We have 11 crystals of space group P-4m2 that contain lead, and we want to find one with a Young's modulus of 45.6 GPa, within 5.0 GPa. The Young's modulus is calculated with PET-OMAD-S in UPET, one candidate at a time.

Here are the candidates together with their formation energies, taken from earlier calculations.

| candidate | formation energy (eV/atom) |
|---|---|
| SnPbC2 | 1.1260 |
| SiPb2C | 1.1010 |
| SiGe2Pb | 0.2085 |
| GePb4C3 | 1.2554 |
| GeSnPb2 | 0.2178 |
| Ge2SnPb | 0.1566 |
| Ge6SnPb5 | 0.2323 |
| GeSn2Pb4C | 0.6567 |
| GePbC2 | 1.0206 |
| SiPb3 | 0.3797 |
| Pt2PbTeS2 | -0.2571 |

Earlier calculations on crystals of space group P-4m2 that contain lead show a trend that guides our choice: crystals of this kind with a higher formation energy mostly have a higher Young's modulus.

1. We begin the search with SiGe2Pb. The result is 63.8 GPa.
2. Since the value exceeds the target, the next candidate should have a lower formation energy. The calculation for Ge2SnPb, whose formation energy is 0.1566 eV/atom, gives 45.7 GPa.

Because this result is within the tolerance, this crystal is the one we were looking for.